Among 15 crystals that contain germanium, the aim is to find one with a formation energy of -1.441 eV/atom, within 0.100 eV/atom. The formation energy is calculated with PBEsol in Quantum ESPRESSO, one candidate at a time. The table below lists the candidates together with their mean atomic mass, which is already known.

| candidate | mean atomic mass (u) |
|---|---|
| PdPtGe2 (P2_1/m) | 112 |
| Mg4GeSnSe4O4 (Cm) | 48 |
| Hf3GeO8 (Pmmm) | 61 |
| SiGe5Sb8 (Pm) | 98 |
| Zr2Hf2SiGe3O16 (P-4m2) | 43 |
| Ge5TeSe2S2 (R-3m) | 71 |
| Si4GePbN8 (F-43m) | 36 |
| HgGeBi2 (P3m1) | 173 |
| Hf5GeN8 (Pm) | 77 |
| Co3Ge2SeS (R3m) | 62 |
| TiGeSn2O8 (P-1) | 40 |
| ZnGeO3 (C2/m) | 37 |
| YRe2GeC (Cmcm) | 109 |
| CoGe (CsCl type) | 66 |
| Zr2SiGeO8 (Cmm2) | 34 |

Earlier work on crystals that contain germanium links the mean atomic mass to the formation energy. Where the mean atomic mass is higher, the formation energy is mostly higher as well. This guides the selection.

The search starts with Zr2SiGeO8, which gives -2.756 eV/atom.

Since the result is too low, a candidate with a higher mean atomic mass is chosen. Hf5GeN8 has a mean atomic mass of 77 u and gives -1.358 eV/atom.

It meets the target of -1.441 eV/atom within the tolerance. The search ends after two runs.